Among 12 crystals that contain scandium, one with a formation energy of -1.231 eV/atom, within 0.090 eV/atom, was to be found. Candidates were calculated one at a time with r2SCAN+D3(BJ) in GPAW 26.7.0.

Known values of the mean atomic mass for all candidates are listed below.

| candidate | structure | mean atomic mass (u) |
|---|---|---|
| ScHO2 | P2_1/m | 19.49 |
| ScCl3 | R-3 | 37.83 |
| ScAlSe3 | P3m1 | 61.77 |
| ScAlCl6 | R3 | 35.58 |
| ScHO2 | R-3m | 19.49 |
| ScNbTe2Se2 | P-6m2 | 91.83 |
| Sc2BiSbTe6 | Pm | 118.63 |
| ScHO2 | Pnma | 19.49 |
| ScTaP2Cl2 | P-6m2 | 59.79 |
| ScHO2 | P6_3/mmc | 19.49 |
| ScSb3Te2Se4 | Cm | 98.13 |
| Sc6Te7Se2 | C2/m | 88.06 |

Earlier results for crystals that contain scandium show that those with a higher mean atomic mass mostly have a higher formation energy, and this was used to guide the choice of candidates.

1. The first calculation was done for ScSb3Te2Se4 and gave a formation energy of -0.648 eV/atom.
2. To bring the result down, Sc6Te7Se2 was taken next, as its mean atomic mass of 88.06 u is lower. It gave -1.516 eV/atom.
3. By a linear estimate through the last two results, the target lies at a mean atomic mass of about 91.37 u. Among the remaining candidates, ScNbTe2Se2 is closest, at 91.83 u, and gave -0.909 eV/atom.

No crystal meeting the criteria was identified in three runs. A mean atomic mass in the range 88.06 u to 91.83 u is indicated by the results and by the rule used for the search, but no candidate that has not yet been tried lies in that range. The best result, -1.516 eV/atom, was obtained for Sc6Te7Se2.